The question is at which biaxial strain in the (0001) plane the volume per atom of MoSeS (R3m) reaches 18.624 Å³, within 0.050 Å³. Calculations with PBE+D3(BJ) in GPAW 26.7.0 answer it. No runs can be made at settings other than -2, -1, 0, +1 and +2 %.

At 0 %, the first run gives 18.343 Å³.

The current value is too low. It is known that stretching a crystal usually gives it more volume. The next setting is chosen on that basis. The run uses +1 %. It gives 18.603 Å³.

This value is within the tolerance around the target of 18.624 Å³. The search is complete after two runs.